You wanted to know what strain along [001] under uniaxial stress brings the minimum direct gap of HfGe2SnO8 (I-4) to 4.17 eV, give or take 0.01 eV. I ran HSE06@PBE calculations in GPAW 26.7.0 to find out. I should mention that the crystal structures were relaxed beforehand with PBEsol, not with the method used here. We can run at -1.6, -0.8, 0, +0.8 and +1.6 %, but not at anything in between or beyond those.

A first calculation at 0 % came out at 4.21 eV. Since the result is above the target and one run says nothing about the direction, I ran a second calculation at −1.6 %, which came to 4.30 eV. Drawing a straight line through the last two results gives about +0.71 % for the target. The closest setting I could use was +0.8 %, and there the result was 4.17 eV. That falls within the tolerance, so no further runs were needed.